### Finding the pressure that gives ZrCo2Si2 (I4/mmm) the wanted elastic constant C11

Using PET-OMAD-S in UPET, we search for the pressure that gives ZrCo2Si2 (I4/mmm) an elastic constant C11 of 394.04 GPa, within 5.00 GPa. The settings available for the runs were 0, 5, 10, 15 and 20 GPa, and no others.

The search begins at 0 GPa, with a result of 292.43 GPa. With the first run at an extreme setting and its value too low, every remaining setting lies on one side of it. Of these, we take 10 GPa next, and it gives 348.27 GPa. A linear estimate from the last two runs puts the target near 18.2 GPa, so we run at 20 GPa, the closest setting available, and get 397.09 GPa. With this result inside the tolerance, we can stop the search.